We searched 11 films with (10-11) faces for one with an electron affinity of 0.6 eV, within 0.1 eV. Each candidate was calculated in turn with r2SCAN in GPAW 26.7.0.

The candidates and their band gap, taken from earlier calculations, are given below.

| candidate | crystal structure | film | band gap (eV) |
|---|---|---|---|
| TiO2(10-11) | P6_222 | 3.9 Å | 3.099 |
| BaCd2P2(10-11) | P-3m1 | 10.3 Å | 1.345 |
| LuInO3(10-11) | R-3 | 9.2 Å | 2.185 |
| C(10-11) | R-3 | 10.2 Å, H-capped | 3.467 |
| CdTiO3(10-11) | R-3 | 17.4 Å | 3.175 |
| BaCd2As2(10-11) | P-3m1 | 13.9 Å | 0.705 |
| CaZn2Sb2(10-11) | P-3m1 | 13.6 Å | 0.612 |
| MgAl2C2(10-11) | P-3m1 | 5.2 Å | 1.556 |
| CaZn2P2(10-11) | P-3m1 | 12.3 Å | 1.256 |
| Ge(10-11) | P6_3/mmc | 7.6 Å, H-capped | 1.356 |
| Rb2CO3(10-11) | P6_3/mcm | 4.1 Å | 3.342 |

The choice of candidates followed a trend from earlier results for films with (10-11) faces. In these, the electron affinity mostly falls as the band gap rises.

CaZn2Sb2(10-11) was calculated first. It gives 3.4 eV. To lower the result, we chose TiO2(10-11), whose band gap is larger (3.099 eV). This gives 4.7 eV. With TiO2(10-11), the value moved away from the target. The band gap is therefore not all that matters, and we continued the search. To lower the result, we chose C(10-11), whose band gap is larger (3.467 eV). This gives 0.6 eV. The result lies within the tolerance. This crystal is the one sought for a target of 0.6 eV, found after three runs.